Picking out one of the crystals that contain chlorine by its minimum direct gap

The task: find, among 13 crystals that contain chlorine, a crystal whose minimum direct gap is 2.921 eV, within 0.200 eV. Each candidate gets its own HSE06@PBE calculation in GPAW 26.7.0. Before these calculations, we relax the crystal structures with PBEsol. The table lists the mean atomic mass of each candidate, which we already know.

| candidate | structure | mean atomic mass (u) |
|---|---|---|
| InCl2 | Pnna | 61.91 |
| Mg4SbNCl2 | I-4m2 | 37.99 |
| Cs2Ge2Br3Cl3 | P4mm | 75.71 |
| Na6ICl5 | Cmmm | 36.84 |
| RbLaAsCl | R3m | 83.69 |
| Li6MgCl8 | Fm-3m | 23.30 |
| K2CdPbCl6 | P4/mmm | 61.05 |
| Na4BN2Cl | P4/mmm | 20.78 |
| Ag6HS2Cl | C2 | 74.78 |
| RbPbIBrCl | Pmmm | 106.98 |
| InCl | Cmcm | 75.13 |
| K3Br2Cl | P-6m2 | 52.09 |
| RbClO3 | R3m | 33.78 |

Among crystals that contain chlorine, a higher mean atomic mass mostly goes with a smaller minimum direct gap, according to earlier results. This guides our next pick.

The first candidate is InCl. It gives 1.529 eV. The result falls short, so we pick K2CdPbCl6, whose mean atomic mass is lower at 61.05 u. We obtain 3.032 eV. So this is the crystal we want. The search takes two runs in total.